To find the pressure giving Al3Cu2Ru5 (P2/m) a mean nearest-neighbour distance of 2.5741 Å (tolerance 0.0030 Å), a series of PW91 calculations was run in SIESTA. Only the settings 0, 5, 10, 15 and 20 GPa can be run.

A first calculation at 5 GPa yields 2.5558 Å.

The current result is too low. Since pressure usually brings the atoms closer together, the next run uses 0 GPa, on the side this indicates. It gives 2.5745 Å. The deviation from the target is within the tolerance, which ends the search.